Which of the crystals that contain zirconium reaches the wanted minimum direct gap

This section follows a search through 8 crystals that contain zirconium for a minimum direct gap of 1.3 eV, with a tolerance of 0.1 eV, where each candidate was calculated in turn with SCAN in VASP. Each structure entered these calculations after a prior relaxation with PBE+D3(BJ). The candidates are listed below together with their mean atomic mass, known in advance.

\begin{tabular}{lr}
\hline
candidate & mean atomic mass (u) \\
\hline
ZrHf2S6 (C2/m) & 71.2 \\
Zr2BrN2Cl (R3m) & 54.3 \\
ZrNCl (R-3m) & 46.9 \\
ZrSe2 (CdI2 type) & 83.1 \\
ZrSeS (P-3m1) & 67.4 \\
ZrI4 (P2/c) & 119.8 \\
ZrS2 (CdI2 type) & 51.8 \\
ZrPtSe4 (P2/m) & 100.4 \\
\hline
\end{tabular}

For crystals that contain zirconium, previous results indicate that the minimum direct gap is mostly smaller when the mean atomic mass is higher, and the search made use of this.

The first calculation, for Zr2BrN2Cl, gives a minimum direct gap of 2.4 eV. The value is too high, which points to a crystal with a higher mean atomic mass, and ZrPtSe4, whose mean atomic mass is 100.4 u, yields 0.6 eV. A straight line through the last two results puts the target at a mean atomic mass of about 82.5 u. Of the candidates left, ZrSe2 comes nearest, at 83.1 u, and it gives 1.2 eV. This is the crystal the search was looking for, so no further candidates were examined.